Among 13 crystals that contain sulfur, we calculate the minimum direct gap of one candidate at a time with r2SCANh in VASP, looking for one within 0.100 eV of 2.672 eV. The crystal structures were relaxed beforehand with r2SCAN, a different method from the one used for these values. To guide the search, the mean atomic mass of each candidate is listed below:

```
candidate          mean atomic mass (u)
TlBiS2 (R-3m)                    119.37
Zn5Se2S3 (R3m)                    58.10
Zn2Cd2TeS3 (P3m1)                 72.42
Ga2CuSbS2 (I-4m2)                 64.81
TlAsS2 (R-3m)                     85.86
ZnS (R3m)                         48.72
Zn2SeS (P3m1)                     60.45
TlAgS (Pnma)                     114.77
Al2SeS2 (Imm2)                    39.41
In2SeS2 (Imm2)                    74.55
Zn2Cd2SeS3 (R3m)                  66.34
Mg2Zn2TeS3 (P3m1)                 50.39
KInP2S7 (C2)                      40.03
```

Earlier results for crystals that contain sulfur offer a useful guide: those with a higher mean atomic mass mostly have a smaller minimum direct gap.

The first candidate is TlBiS2, with a minimum direct gap of 1.103 eV. That is too low, so the next pick has a lower mean atomic mass: TlAsS2, at 85.86 u. It gives 1.053 eV. TlAsS2 breaks the rule of thumb. Its result lies further from the target, which shows that the mean atomic mass alone does not decide the outcome. Since the value falls short, we look for a lower mean atomic mass and choose ZnS, with 48.72 u. Its result is 3.451 eV. The linear estimate from the last two results is a mean atomic mass of about 60.79 u. That makes Zn2SeS, with 60.45 u, the nearest remaining match, and it gives 2.726 eV. That does it. Zn2SeS comes out at 2.726 eV, meeting the target of 2.672 eV after four runs.